Finding a crystal with a wanted elastic constant C13 among crystals that contain chromium

This part looks for a crystal among 11 crystals that contain chromium whose elastic constant C13 is 54 GPa, with a tolerance of 3 GPa. Candidates are calculated one after the other with PET-OMat-S, using UPET. From previous calculations, the volume per atom is known for all of the candidates. These values are collected in the table.

| candidate | structure | volume per atom (Å³) |
|---|---|---|
| CrFeCu4Ge2 | R-3m | 13.270 |
| CrFeCo4Ge2 | R-3m | 11.861 |
| NbCrW2AsP | P4mm | 15.121 |
| HfCrC2 | P4/mmm | 10.879 |
| BaCrSb2 | I4/mmm | 31.186 |
| VCrN2 | P4/mmm | 8.757 |
| CrCuTe2 | P-3m1 | 21.576 |
| VCrSiC | R3m | 11.138 |
| CrAlMoC | P6_3mc | 12.340 |
| Cr4AlPbC2 | P-6m2 | 12.589 |
| Li2Cr3SeO8 | R-3m | 10.823 |

For crystals that contain chromium, previous calculations suggest that a larger volume per atom usually goes together with a smaller value of the elastic constant C13. The search made use of this trend. The search starts with Li2Cr3SeO8, which gives 65 GPa. This is too high, so the next candidate has a larger volume per atom: Cr4AlPbC2, with 12.589 Å³. It gives 84 GPa. Against the rule of thumb, Cr4AlPbC2 gives a value further from the target. So the volume per atom is only a rough guide, and more candidates are tried. Since the result is above the target, a crystal with a larger volume per atom is chosen next. This is NbCrW2AsP, whose volume per atom is 15.121 Å³, and it gives 96 GPa. The result for NbCrW2AsP moved away from the target, against the rule of thumb, so the volume per atom is not all that counts. The search goes on from here. Since the result is above the target, a crystal with a larger volume per atom is chosen next. This is CrCuTe2, whose volume per atom is 21.576 Å³, and it gives 53 GPa. The search is complete: CrCuTe2 gives 53 GPa, after four runs in total.